Which of the crystals that contain chromium has the maximum atomic spin moment we want

I used PBEsol in CP2K to find which of 13 crystals that contain chromium reaches a maximum atomic spin moment of 2.0 μB. The tolerance was 0.2 μB, and each run covered one candidate. The crystal structures had been relaxed beforehand with PBE, a different method from the one used here.

Here is the density of states near the Fermi level of each candidate, taken from earlier calculations.

| candidate | structure | DOS within 0.2 eV of the Fermi level (states/eV per atom) |
|---|---|---|
| Nb4CrCN4 | R3m | 0.417 |
| TiTa2CrN4 | P3m1 | 0.532 |
| MnCrTe2 | R3m | 0.469 |
| CrMoN2 | R-3m | 0.556 |
| CrCoSi2 | P2_1 | 0.788 |
| CrSi2 | fluorite | 0.543 |
| Nb3Cr2N5 | C2/m | 0.463 |
| Ta2CrRuN4 | P3m1 | 0.744 |
| CrFeBP | Pmn2_1 | 1.330 |
| LaCrGe3 | P6_3/mmc | 0.395 |
| ZrCrRu2 | P4/mmm | 1.867 |
| HfTiCrN3 | P3m1 | 0.398 |
| Zn2CrTe3 | Imm2 | 0.411 |

I went by a trend seen in earlier results for crystals that contain chromium. Those with a higher density of states near the Fermi level mostly have a smaller maximum atomic spin moment. The search began with CrFeBP. That gives 0.0 μB. That is too low. So the next candidate has a lower density of states near the Fermi level: CrCoSi2, at 0.788 states/eV per atom. It gives 0.4 μB. Too low, so I picked LaCrGe3, whose density of states near the Fermi level is lower at 0.395 states/eV per atom. Its result is 1.9 μB. So this is the crystal that meets 2.0 μB.